**AlCu (P-1): adjusting strain along [001] under uniaxial stress to obtain a required transverse strain**

The aim is to find the strain along [001] under uniaxial stress at which AlCu (P-1) attains a transverse strain of 0.3 % (tolerance 0.1 %). Calculations with r2SCAN in VASP are used to answer this. The admissible settings are limited to -2, -1, +1 and +2 %.

A first calculation is made at +1 %, with the result −0.2 %. At this stage the result is too low. It is known that a crystal that is stretched in one direction usually shrinks across it. The search therefore moves to −1 %, where the value is 0.3 %. This meets the target within the tolerance. The search concludes after two runs.